For GaAs (zinc blende), the biaxial strain in the (001) plane is sought at which the density equals 5.220 g/cm³ to within 0.009 g/cm³. The runs are done with PBE in CP2K 2026.2. Runs are available only at -3, -2, -1 and 0 %.

A first calculation at 0 % yields 5.035 g/cm³. So far the value was too low. The next setting, -2 %, lies on the side indicated by the fact that stretching a crystal usually lowers its density. Its result was 5.157 g/cm³. A straight line through the last two runs reaches the target at about -3.0 %. The nearest available setting, -3 %, gives 5.221 g/cm³. This is within the tolerance. The search ends after three runs.